The question here is at which biaxial strain in the (010) plane the in-plane stress of BiSBr (Pnma) reaches −0.4 GPa, within 0.1 GPa. Calculations with PBE+D3(BJ) in CP2K are used to answer it. Calculations are available only at the following settings: -2, -1, +1 and +2 %.

At −2 %, the first run gives −0.8 GPa. The value so far is too low. Since more stretching needs more tensile stress, the next setting to try is −1 %, which gives −0.4 GPa. That is close enough to the target of −0.4 GPa, and the search stops.